The aim is a volume per atom of 12.97 Å³ for RuSi (P2_13), within 0.02 Å³, and the biaxial strain in the (001) plane needed for it is determined by calculation (LDA, SIESTA 5.4.2). The choice of setting is confined to -1.5, -0.75, 0, +0.75 and +1.5 %, as runs cannot be performed anywhere else.

A first run was made at 0 %, giving 12.78 Å³. The value obtained so far is too low. Since stretching a crystal usually gives it more volume, the next run is made with +0.75 %, which gives 12.87 Å³. A linear estimate from the last two runs places the target near +1.58 %. The closest available setting is +1.5 %, where 12.97 Å³ was obtained. The value is accepted, since it falls within the tolerance of the target. The search ends after three runs.